Which of 11 crystals of space group Fd-3m has a Young's modulus of 410.3 GPa, within 10.0 GPa? We calculate the Young's modulus one candidate at a time with PBEsol in VASP 6.6.1. From earlier calculations, the mean nearest-neighbour distance of every candidate is already known:

| candidate | mean nearest-neighbour distance (Å) |
|---|---|
| LiZn | 2.62 |
| Ge3N4 | 1.92 |
| Sn3N4 | 2.12 |
| Ta2Hg2O7 | 2.05 |
| LiCd | 2.86 |
| TiS2 | 2.40 |
| Si3N4 | 1.81 |
| ZrS2 | 2.55 |
| CsAlSe2 | 2.84 |
| HfS2 | 2.53 |
| MnO2 | 1.90 |

Among crystals of space group Fd-3m, a larger mean nearest-neighbour distance has mostly gone with a lower Young's modulus in earlier results, and the search uses this as a guide.

1. We start with LiCd, which gives 47.1 GPa.
2. Since the result falls short, the next pick has a smaller mean nearest-neighbour distance: Ta2Hg2O7 at 2.05 Å, yielding 199.2 GPa.
3. Below target, so we choose a smaller mean nearest-neighbour distance. Si3N4 (1.81 Å) gives 599.3 GPa.
4. The linear estimate from the last two results is a mean nearest-neighbour distance of about 1.92 Å. Ge3N4, with 1.92 Å, is nearest among those left and gives 407.3 GPa.

That matches the target of 410.3 GPa, and the search among crystals stops here.